Question: at which share of Br replaced by Cl does the band gap of AgBr (zinc blende) reach 1.553 eV, within 0.010 eV? Answered by calculations with r2SCAN+D3(BJ) in the unnamed code. Runs can be made only at 0, 25, 75 and 100 %.

First run, at 0 %: 1.509 eV. The starting setting was at one end of the range, and it fell short. Hence only settings on the opposite side are left, and 75 % is tried next, giving 1.588 eV.

By a straight line through the last two points, the target lies at about 42 %. Next run at 25 %, the nearest possible setting, gives 1.532 eV. Search ended without a match. Adjacent settings 25 % and 75 % bracket 1.553 eV, yet neither is within the tolerance. The nearer result is that of 25 %, 1.532 eV. By linear interpolation, the target would be reached at about 44 %.